Tuning the volume per atom of SnC (R3m) by biaxial strain in the (0001) plane

Calculations with PET-OMAD-S in UPET are used to find the biaxial strain in the (0001) plane that gives SnC (R3m) a volume per atom of 15.08 Å³, with a tolerance of 0.04 Å³. Runs are available at -3.6, -2.4, -1.2 and 0 % and at no intermediate or further settings.

At 0 %, the first calculation gives 15.94 Å³.

The result so far is too high. Since stretching a crystal usually gives it more volume, the next run used −2.4 %, which gave 15.35 Å³.

A linear estimate based on the last two runs gives −3.5 %. This is rounded to the nearest available setting, −3.6 %, which gives 15.06 Å³.

This meets the target within the tolerance. The search stops here, with three runs made in total.

The table below records each of the runs described above in the sequence in which they were carried out.

```
strain (%)	volume per atom (Å³)
0	15.94
-2.4	15.35
-3.6	15.06
```